### Candidates for a given density of states near the Fermi level among crystals of space group Imm2 that contain oxygen

Among 14 crystals of space group Imm2 that contain oxygen, a crystal with a density of states near the Fermi level of 0.47 states/eV per atom, within 0.02 states/eV per atom, is sought. Candidates are calculated one after the other with PBE in VASP 6.6.1.

The volume per atom of each candidate, as known from earlier calculations, is listed in the following table.

| candidate | volume per atom (Å³) |
|---|---|
| ZnCdSnO3 | 16.16 |
| ZnCdNiO3 | 13.46 |
| TiWO4 | 18.31 |
| MgCu2O3 | 11.87 |
| BeCo2O3 | 9.73 |
| SrRu2PbO6 | 12.56 |
| Sr2OsS2O2 | 18.65 |
| Sr2TaS2O2 | 19.96 |
| SrCaRu2O6 | 12.11 |
| Sr2RhS2O2 | 18.70 |
| ZnCu3O4 | 11.35 |
| Zn2CuO3 | 12.24 |
| BaCaRu2O6 | 12.61 |
| CaRu2PbO6 | 12.18 |

For crystals of space group Imm2 that contain oxygen, it is known from earlier results that a larger volume per atom mostly goes with a lower density of states near the Fermi level. Candidates are chosen with this in mind.

A first calculation was made for CaRu2PbO6, giving 0.62 states/eV per atom. Since the result was too high, ZnCdSnO3 was chosen next for its larger volume per atom of 16.16 Å³. A value of 0.13 states/eV per atom was obtained. The linear estimate based on the last two results is a volume per atom of about 13.40 Å³. Since ZnCdNiO3, with 13.46 Å³, comes nearest among the remaining candidates, it was chosen, and 0.24 states/eV per atom was found. Since the result was too low, Zn2CuO3 was chosen next for its smaller volume per atom of 12.24 Å³. A value of 0.58 states/eV per atom was obtained. Drawing a straight line through the last two results gives a volume per atom of about 12.63 Å³ for the target. Among those left, BaCaRu2O6 (12.61 Å³) is nearest, and it yielded 0.41 states/eV per atom. To bring the result up, a candidate with a smaller volume per atom is needed. The next calculation is for SrRu2PbO6, with a volume per atom of 12.56 Å³, and gives 0.47 states/eV per atom. The target of 0.47 states/eV per atom is met by this crystal, so the search is ended here.